I tried to determine the biaxial strain in the (001) plane at which W2MoO9 (Cmmm) reaches a mean nearest-neighbour distance of 1.885 Å, allowing a deviation of 0.001 Å. All runs were done with PBEsol in VASP. I could only run the calculations at -1.6, -0.8, 0, +0.8 and +1.6 %.

I started at 0 % and got 1.901 Å.

The value so far was too high. Since stretching a crystal usually moves its atoms apart, I moved to -1.6 %, which gave 1.885 Å.

That is close enough to the target of 1.885 Å, and the search ended after two runs.